Here is how I searched 10 crystals of space group R32 for an elastic constant C13 of 85.8 GPa, within 1.0 GPa. The runs used PBE in the unnamed code, one candidate at a time. From earlier calculations, the candidates have the following formation energies.

| candidate | formation energy (eV/atom) |
|---|---|
| YGaO3 | -2.549 |
| YAlO3 | -3.076 |
| YInO3 | -2.500 |
| ScInO3 | -2.495 |
| ScGaO3 | -2.612 |
| Sc4Se3O3 | -2.304 |
| TaInO3 | -2.055 |
| PbGeO3 | -1.150 |
| GeSnO3 | -1.138 |
| NaLiTa2O6 | -2.650 |

For crystals of space group R32, earlier results show a clear trend. A higher formation energy usually means a lower elastic constant C13. So I picked candidates with that in mind.

The first candidate was YInO3. Its elastic constant C13 came out at 98.0 GPa. The value was too high, so the next candidate needed a higher formation energy. TaInO3 has -2.055 eV/atom. Its result was 85.2 GPa. That matches 85.8 GPa within the tolerance. This is the one. It took two runs.